Finding a match in maximum zone-centre phonon frequency without LO shift among crystals of three elements

Here's a search through 10 crystals of three elements for a maximum zone-centre phonon frequency without LO shift of 532.5 cm⁻¹ (tolerance 20.0 cm⁻¹). Each maximum zone-centre phonon frequency without LO shift is an r2SCAN+rVV10 calculation in VASP, done one candidate at a time. Earlier calculations give the following volume per atom for the candidates:

```
candidate,structure,volume per atom (Å³)
Sn3TeSe5,R3,27.544
GaInTe2,R3m,33.141
SiSnC2,R3m,13.588
BiTeCl,P6_3mc,33.065
SnSeS,P3m1,24.647
Hf3Se5S,P3m1,24.696
HfSiTe,P4/nmm,22.125
GaInS2,P-6m2,23.829
BSbAs2,P-3m1,19.719
HgGeS,P3m1,25.061
```

What helps here is that, in earlier results for crystals of three elements, a larger volume per atom has mostly come with a lower maximum zone-centre phonon frequency without LO shift. So the volume per atom can guide which one to check.

The first candidate is Hf3Se5S, and its maximum zone-centre phonon frequency without LO shift comes out at 306.7 cm⁻¹. Since the result is below the target, I picked a crystal with a smaller volume per atom, BSbAs2 with 19.719 Å³, and got 764.4 cm⁻¹. The linear estimate from the last two results is a volume per atom of about 22.241 Å³. HfSiTe comes closest among those left, with 22.125 Å³, and gives 330.5 cm⁻¹. After three runs, I have to report that the search came up empty. The results and the search rule both point to a volume per atom somewhere between 19.719 Å³ and 22.125 Å³, and there's no untried candidate in that interval. HfSiTe's value of 330.5 cm⁻¹ was the nearest we got.